### Finding the share of W replaced by Nb that gives W3O8 (Cmmm) the right density

This search looks for the share of W replaced by Nb that brings the density of W3O8 (Cmmm) to 4.89 g/cm³, to within 0.20 g/cm³, using PBE in VASP 6.6.1. Runs are available at 0, 33.3, 66.7 and 100 % and at no other settings.

The first run, at 0 %, gives 8.73 g/cm³. The search began at the edge of the range, where the result turned out too high. That narrowed the options to settings on one side only, and the following run, with 66.7 %, gives 6.21 g/cm³. Since the last step was on course but too small, the next run is placed further along, at 100 %, and yields 4.95 g/cm³. That falls inside the tolerance, which brings the search to a close.